# Finding the pressure at which Ti2MoN3 (I4/mmm) reaches a set mean nearest-neighbour distance

Sought is the pressure that brings the mean nearest-neighbour distance of Ti2MoN3 (I4/mmm) to 2.0741 Å, to within 0.0020 Å, as calculated with PBEsol in VASP 6.6.1. At settings other than 0, 4, 8, 12 and 16 GPa, no runs are possible.

Run one is made at 0 GPa and gives 2.1000 Å. So far the result is too high, and pressure usually brings the atoms closer together. This points to 4 GPa as the next setting. It gives 2.0903 Å. From the last two runs, a linear estimate gives about 10.7 GPa. Of the settings available, 12 GPa is nearest: 2.0729 Å. The search therefore ends here, after three runs, with a result close enough to 2.0741 Å.